### Finding the strain along [001] under uniaxial stress that gives ZnNi (CsCl type) a target density of states near the Fermi level

The density of states near the Fermi level of ZnNi (CsCl type) depends on the strain along [001] under uniaxial stress, and PBE runs in CP2K 2026.2 are used to find where it reaches 0.52 states/eV per atom, within 0.01 states/eV per atom. Runs are available only at the following settings: -3.6, -2.4, -1.2 and 0 %.

The first run, at 0 %, gives 0.61 states/eV per atom. With the first run at an end of the range and its value too high, only one direction is left to explore. The workflow continues with −2.4 %: 0.56 states/eV per atom.

Drawing a straight line through the last two results puts the target near −4.3 %. The next run uses −3.6 % and gives 0.52 states/eV per atom. This value is close enough to the target, and the search stops here.